Question: at what pressure does the lattice parameter a of HfSn3O8 (P-42m) reach 5.013 Å, within 0.002 Å? I answered this with PET-OMAD-S calculations in UPET. There are no runs outside 0, 2, 4 and 6 GPa, so intermediate settings cannot be checked.

At 6 GPa the result is 5.001 Å. Current result: too low. Pressure usually shortens the lattice parameters, so the correction points one way, and 4 GPa is the next run. It gives 5.013 Å. The target was 5.013 Å, and this result is within the tolerance, which ends the search.